Using VASP 6.6.1 and PBEsol, we sought the share of Ge replaced by Si at which the lattice parameter a of ZnGeCS (P3m1) comes to 3.2888 Å, with a tolerance of 0.0050 Å. No setting other than 0, 33.3, 66.7 and 100 % can be run.

A first calculation at 0 % yields 3.3964 Å.
With the first run at an extreme setting and its value too high, the search can only continue to one side. 66.7 % gives 3.3254 Å.
The step helped but fell short. A run further on, at 100 %, gives 3.2904 Å.
This lies close enough to the target of 3.2888 Å, and the search is complete after three runs.